Calculations with SevenNet-l3i5 in SevenNet are used to locate the biaxial strain in the (0001) plane at which the mean nearest-neighbour distance of Ti12Si4BC (P-62m) equals 2.4629 Å to within 0.0005 Å. Runs are available only at -1.6, -0.8, 0, +0.8 and +1.6 %.

The first run, at 0 %, gives 2.4571 Å.

The result so far is too low. Since stretching a crystal usually moves its atoms apart, the next run uses +0.8 %, which gives 2.4597 Å.

The last two results, joined by a straight line, point to about +1.78 %. We run the nearest available setting, +1.6 %, and obtain 2.4628 Å.

This is within the tolerance, and the search ends.